The target is a surface energy of 1.688 J/m², with a tolerance of 0.010 J/m², among 9 films that contain gold. Each candidate is calculated separately with EAM in LAMMPS. The mean nearest-neighbour distance of each candidate is already known from earlier calculations:

| candidate | crystal structure | film | mean nearest-neighbour distance (Å) |
|---|---|---|---|
| Au5Pt(100) | C2/m | 21.2 Å | 2.8200 |
| AgAu4(001) | Immm | 14.7 Å | 2.7877 |
| AuPd(110) | P4/nmm | 8.1 Å | 2.7292 |
| Ni2Au(100) | C2/m | 6.5 Å | 2.5327 |
| CuAu3(111) | Cu3Au type | 6.9 Å | 2.7016 |
| Ag3Au(111) | Cu3Au type | 4.8 Å | 2.7588 |
| AuW(110) | CsCl type | 9.0 Å | 2.7809 |
| AgAu(101) | P4/mmm | 14.1 Å | 2.7872 |
| Cu5Au2(100) | C2/m | 8.7 Å | 2.5220 |

Earlier results for films that contain gold show that those with a larger mean nearest-neighbour distance mostly have a lower surface energy. That guides the choice of the next candidate. The first candidate is AuW(110), with a surface energy of 1.028 J/m². That is too low, so the next pick has a smaller mean nearest-neighbour distance: Ni2Au(100), with 2.5327 Å. It gives 1.135 J/m². The result is below the target, so I moved to a crystal with a smaller mean nearest-neighbour distance, namely Cu5Au2(100) at 2.5220 Å. It gives 1.688 J/m². The value is acceptably close to 1.688 J/m², which makes this crystal the answer.